The aim of this series of runs is to find the pressure at which the mean nearest-neighbour distance of Rb6BiAs (P4/mmm) reaches 3.4880 Å, within 0.0200 Å. Each run is a PBE+D3 calculation in CP2K 2026.2. Calculations in this data set can be run only at 0, 1.5, 3, 4.5 and 6 GPa, and no intermediate settings are available.

The search begins at 1.5 GPa, where the result is 3.6427 Å. The value so far was too high, and since pressure usually brings the atoms closer together, the search moved to 4.5 GPa, which gave 3.4796 Å. The result falls within the tolerance around the target 3.4880 Å, which ended the search after two runs.